## Volume per atom of CuRh2Se4 (spinel) as a function of biaxial strain in the (001) plane

For CuRh2Se4 (spinel), we look for the biaxial strain in the (001) plane at which the volume per atom equals 19.237 Å³ within a tolerance of 0.030 Å³. The answer is found by running PBEsol calculations in VASP 6.6.1 at several settings. Because runs are possible only at -1.6, -0.8, 0, +0.8 and +1.6 %, any setting outside this list lies beyond what the data set can address.

The search begins at −1.6 %, where the result is 18.830 Å³. The result up to here was too low. Given that stretching a crystal usually gives it more volume, the appropriate next setting was −0.8 %, and it gave 18.965 Å³. A straight line through the last two runs reaches the target at about +0.81 %. The nearest available setting is +0.8 %, and the run there gives 19.233 Å³. This meets the target of 19.237 Å³ within the tolerance, and the search stopped after three runs in total.